Calculations with PBE+D3(BJ), carried out in Quantum ESPRESSO 7.5, were used to determine the biaxial strain in its plane at which the mean nearest-neighbour distance of Ge2CO2 (single layer) equals 1.8553 Å within 0.0020 Å. Results exist for the settings -3, -1.5, 0, +1.5 and +3 % only. Intermediate settings were not computed.

Starting at 0 %, the value obtained is 1.8472 Å. As stretching a crystal usually moves its atoms apart, and the value obtained so far was too low, the search continued with +1.5 %. The result was 1.8563 Å. As the result falls within the tolerance, the search is complete. An interpolation between the runs places the exact value of 1.8553 Å near +1.34 %.